Here we search 11 crystals of space group C2/m that contain oxygen for a mean nearest-neighbour distance of 2.0627 Å within 0.0100 Å. We run PET-OMAD-S+D3(BJ) calculations in UPET, one candidate after the other. For every candidate we already know the mean atomic mass, as the following table shows.

| candidate | mean atomic mass (u) |
|---|---|
| SeO3 | 31.74 |
| Ga2O3 | 37.49 |
| ZrHf3O8 | 62.89 |
| LiCuO2 | 25.62 |
| NaLaScNbO6 | 39.58 |
| HfGe3O8 | 43.70 |
| In2O3 | 55.53 |
| LuNbO4 | 55.31 |
| Al2O3 | 20.39 |
| HfSi3O8 | 32.56 |
| AlGaAg2O4 | 47.06 |

We can use what is known about crystals of space group C2/m that contain oxygen. In earlier results, those with a higher mean atomic mass mostly had a larger mean nearest-neighbour distance, and we choose the next candidate accordingly.

The first candidate is Ga2O3, and its mean nearest-neighbour distance comes out as 1.8598 Å. Too low. We therefore choose ZrHf3O8, with a higher mean atomic mass of 62.89 u, and obtain 2.0688 Å. This result agrees with 2.0627 Å within the tolerance, and the search ends with this crystal after two runs.